# Which biaxial strain in the (001) plane brings CsK3Cl4 (Pm-3m) to the wanted strain normal to the plane

Here is how I looked for the biaxial strain in the (001) plane that brings the strain normal to the plane of CsK3Cl4 (Pm-3m) to 0.56 %, within 0.05 %. All runs used PBE in CP2K. For the setting itself, the options are limited to -1.6, -0.8, +0.8 and +1.6 %.

I started at +1.6 %, which gave -0.51 %. With the current value too low, and given that a crystal that is stretched in a plane usually gets thinner across it, the sensible next step was -0.8 %. It produced 0.26 %. A linear estimate from the last two runs gives about -1.74 %. Running at -1.6 %, the nearest setting available, gave 0.53 %. With that, the target of 0.56 % is met within the tolerance, and the search is done.